Picking one of the crystals that contain antimony by its shear modulus

Among 15 crystals that contain antimony, we look for a shear modulus of 50 GPa. Anything within 1 GPa will do. The shear modulus comes from PET-MAD-S 1.6 calculations in UPET 0.3.1, done for one candidate after another. Before we start, here is the mean nearest-neighbour distance of each candidate, taken from earlier calculations.

| candidate | structure | mean nearest-neighbour distance (Å) |
|---|---|---|
| In4SbAs3 | P-43m | 2.676 |
| Al3Ga2Sb2As3 | R3m | 2.509 |
| Al2Ga4SbAs3P2 | Cm | 2.423 |
| CaGa2Sb2 | R-3m | 2.707 |
| CsSbSe2 | P2/c | 2.822 |
| AlGa3Sb2As2 | Pmm2 | 2.544 |
| Ga4SbAs4N | R3m | 2.343 |
| GaIn5Sb3As3 | Cm | 2.655 |
| Zn4Sb2S | P4/mmm | 2.653 |
| GaIn4Sb5 | Imm2 | 2.761 |
| CdSb2 | Pna2_1 | 2.810 |
| In4SbAsP2 | Pmm2 | 2.616 |
| LuAgSb4O12 | P-1 | 1.973 |
| Al4InSb2P3 | Cm | 2.451 |
| AlInSbP | Pm | 2.523 |

We can use a trend seen in crystals that contain antimony. Those with a larger mean nearest-neighbour distance mostly have a lower shear modulus.

The first candidate is AlGa3Sb2As2. Its shear modulus comes out at 35 GPa. Since the value is too low, a crystal with a smaller mean nearest-neighbour distance is chosen next. This is Ga4SbAs4N, with 2.343 Å, and it gives 32 GPa. Ga4SbAs4N did not behave as the rule of thumb predicts. Its result lies further from the target. So more than the mean nearest-neighbour distance is at play. On to the next step. With the result below the target, the search moved to LuAgSb4O12, whose mean nearest-neighbour distance is smaller at 1.973 Å, and obtained 50 GPa. This crystal meets the target, 50 GPa, and we stop after three runs.